## Screening crystals that contain cadmium for a target minimum direct gap

Goal: a minimum direct gap of 0.93 eV, within 0.07 eV, among 9 crystals that contain cadmium. Candidates are run singly with PBEsol in GPAW. Each candidate's mean atomic mass is known in advance:

| candidate | mean atomic mass (u) |
|---|---|
| CdAg6Cl8 (Fm-3m) | 70 |
| CaCdF4 (Cmmm) | 38 |
| ZnAl4CdO8 (Cm) | 30 |
| MgCdSe2 (Pmn2_1) | 74 |
| MnCdO3 (I4/mcm) | 43 |
| SrCd2As2 (P-3m1) | 92 |
| V2Cd2O7 (Fd-3m) | 40 |
| BeCd4Te3Se2 (Cm) | 100 |
| CdHgS2 (Pmn2_1) | 94 |

Earlier results for crystals that contain cadmium show that those with a higher mean atomic mass mostly have a smaller minimum direct gap. This guides the choice of the next candidate.

ZnAl4CdO8 is calculated first and gives 1.99 eV. V2Cd2O7 follows, chosen for its higher mean atomic mass of 40 u. Result: 1.73 eV. Estimating linearly, the target corresponds to a mean atomic mass of about 71 u. CdAg6Cl8, at 70 u, is run next and gives 0.88 eV. That meets the target within the tolerance. This crystal is the one sought, and the search ends here.